At which pressure does CaSnO3 (R3m) have a lattice parameter c of 7.229 Å, to within 0.010 Å? Calculations with CHGNet 0.3.0 in the chgnet package are used to answer this. We can run the calculations at 0, 4, 8 and 16 GPa, and at no other settings.

The search begins at 8 GPa, which gives 7.056 Å.

Our value at this stage is too low, and pressure usually shortens the lattice parameters. The next setting is therefore 0 GPa, with a result of 7.224 Å.

With this result inside the tolerance, no further runs are needed.